## Tuning the density of Co6NiPt (P-6m2) by strain along [11-20] under uniaxial stress

This section determines the strain along [11-20] under uniaxial stress at which the density of Co6NiPt (P-6m2) reaches 11.010 g/cm³, within 0.008 g/cm³. The answer is obtained from PET-OMat-S calculations in UPET 0.3.1. The available runs are restricted to the settings -1, 0, +1 and +2 %.

The initial run is made at 0 % and gives 10.954 g/cm³. The last value was too low. Because stretching a crystal usually lowers its density, the search continued at −1 %, where the value is 11.013 g/cm³. The result agrees with the target of 11.010 g/cm³ within the tolerance, so no further run is needed. From interpolation between the runs, exactly 11.010 g/cm³ corresponds to a setting of about −0.95 %.